The uniaxial stress of Al2AsP (R3m) should come to -1.79 GPa, within 0.20 GPa. Runs with PBE in VASP 6.6.1 search for the strain along [11-20] under uniaxial stress that gives it. Calculations can be done at -1.5, -0.75, +0.75 and +1.5 % and at no other settings.

At +0.75 %, the first run gives 0.84 GPa. Because more stretching needs more tensile stress, a value that is too high points to -1.5 % as the next setting. It gives -1.77 GPa. With this result inside the tolerance, the search is complete.